### Screening effective hole masses of crystals that contain phosphorus

Goal: find, among 10 crystals that contain phosphorus, a crystal whose effective hole mass is 0.723 mₑ within 0.080 mₑ. Calculations use rev-vdW-DF2 in Quantum ESPRESSO, one candidate at a time.

Band gaps for each candidate, from earlier calculations:

```
candidate  structure  band gap (eV)
AgBiP2Se6        R-3            1.1
CdPSe3           R-3            1.0
B4PN3           Imm2            1.4
AlSnPS          P3m1            0.7
GeP             C2/m            0.4
AgPO3            R3m            1.2
NaPO3            R3m            2.7
VPb3PO8          R3m            3.1
P2S3          P2_1/c            2.0
Ga2PBr           R3m            1.3
```

Within crystals that contain phosphorus, earlier results mostly pair a larger band gap with a larger effective hole mass. The selection follows this.

A first calculation on VPb3PO8 returns 1.804 mₑ.

The result lies above the target, so the search moves to a smaller band gap. B4PN3, at 1.4 eV, gives 0.778 mₑ.

That matches the target within tolerance, and the search ends with this crystal.